At what biaxial strain in the (100) plane does the maximum zone-centre phonon frequency without LO shift of CdSiAs2 (I-42d) come to 380 cm⁻¹, within a tolerance of 1 cm⁻¹? Calculations with PET-MAD-S 1.6 in UPET 0.3.1 are used to find out. Calculations for this entry are available only at -1, 0, +1 and +2 %.

The opening run is made at +2 % and comes out at 373 cm⁻¹. The opening run sat at the end of the available range and fell short of the target. Only one direction is left to try, so +1 % follows, with a result of 377 cm⁻¹. A linear estimate from the last two results puts the target near +0.2 %, so the next run is at 0 %, the closest setting available, and gives 380 cm⁻¹. This meets the target of 380 cm⁻¹ within the tolerance, and the search is complete.